## Tuning the mean nearest-neighbour distance of LiC (Immm) by varying the biaxial strain in the (001) plane

A value of the biaxial strain in the (001) plane is looked for at which the mean nearest-neighbour distance of LiC (Immm) lies within 0.0020 Å of 1.7732 Å. The calculations are done in SIESTA 5.4.2 with PBE+D3(BJ). The choice of settings is limited, since a run can be set up only at 0, +1.5, +3 and +4.5 %.

To begin with, a calculation is made at 0 %. It gives 1.7291 Å. A value that is too low has been obtained. As stretching a crystal usually moves its atoms apart, the next run is made at +1.5 %. This run yields 1.7427 Å. A straight line through the last two runs reaches the target at about +4.9 %. The nearest setting available is +4.5 %, where 1.7718 Å is obtained. The required accuracy has been reached, and the search is finished with three runs.